From a set of 11 crystals of 5 elements, a crystal with a band gap of 0.528 eV, within 0.100 eV, is to be found. For this, PBE calculations in PySCF 2.15.1 are carried out on one candidate after another. The candidates are listed below together with their mean atomic mass, which is known in advance.

```
candidate,mean atomic mass (u)
Cs4NbBiBr4Cl8 (C2/m),79.82
Al4In4Sb4AsP3 (R3m),76.38
Ba4ZrHfTi2O12 (Amm2),55.34
InCd2SbS4Br2 (Cm),74.94
Hg2Sn2TeSeS2 (Pmm2),113.66
Cd2Sn2TeSeS2 (Pmm2),91.62
Al3In3SbAs3P2 (P31m),69.49
BaTiSnPbO6 (Ama2),60.71
Cs3Rb2KBr3Cl3 (Cmm2),79.57
BaSrHfTiO6 (P4_2/mmc),54.73
Sn2Pb2TeSeS2 (Pmm2),115.31
```

Among crystals of 5 elements, earlier results indicate that a higher mean atomic mass mostly goes with a smaller band gap. The search uses this as a guide.

1. The first candidate is Hg2Sn2TeSeS2, with a calculated band gap of 0.000 eV.
2. This is below the target, so a crystal with a lower mean atomic mass is taken next. The choice is Cd2Sn2TeSeS2, whose mean atomic mass is 91.62 u, and it gives 0.000 eV.
3. Because the result lies below the target, the choice falls on a crystal with a lower mean atomic mass, namely Cs4NbBiBr4Cl8 (79.82 u). The calculated value is 0.486 eV.

With this result inside the tolerance, the search identifies this crystal as the one sought.